To find a crystal among 9 crystals of four elements with an effective electron mass of 0.171 mₑ (within 0.010 mₑ), candidates were calculated one after another at the PBE level using CP2K. For each candidate, the table below gives the minimum direct gap obtained in earlier calculations.

```
candidate           minimum direct gap (eV)
Ga2B3As2N3 (Cm)                       0.905
LaNb2AlO8 (Cm)                        3.149
ScNbPb2O6 (P4/mmm)                    1.300
BaCa2AsP (P4mm)                       1.843
Ca2ZrSnO6 (P4/mmm)                    2.680
Na2TaNbO6 (P4/mmm)                    1.956
YSc2GaN4 (P2/m)                       0.553
Al2Ga2Sb3P (P-4m2)                    0.491
Cs2ZrZn3F12 (R-3m)                    3.833
```

Among crystals of four elements, a larger minimum direct gap has mostly gone with a larger effective electron mass in earlier results, and the choice of candidates is guided by this. The first candidate is ScNbPb2O6, with a calculated effective electron mass of 0.438 mₑ. With the result above the target, we turned to Al2Ga2Sb3P, whose minimum direct gap of 0.491 eV is smaller, and found 0.169 mₑ. With this result, the search has found the crystal it was looking for, after two runs.